I searched for the share of Si replaced by Ge at which the lattice parameter a of TaSi2 (P6_222) comes to 4.790 Å, with a tolerance of 0.009 Å, running PBEsol in VASP. Keep in mind that I can only compute at 0, 16.7, 66.7, 83.3 and 100 %.

My first run was at 100 %, which gives 4.943 Å. With the first run placed at one end of the range of settings and its result too high, all remaining candidates lie on a single side. Among them, 83.3 % comes next, and it gives 4.914 Å. The straight line through the last two results hits the target around 12 %. The closest setting is 16.7 %, and that gives 4.794 Å. That falls inside the tolerance, and the search took three runs in total.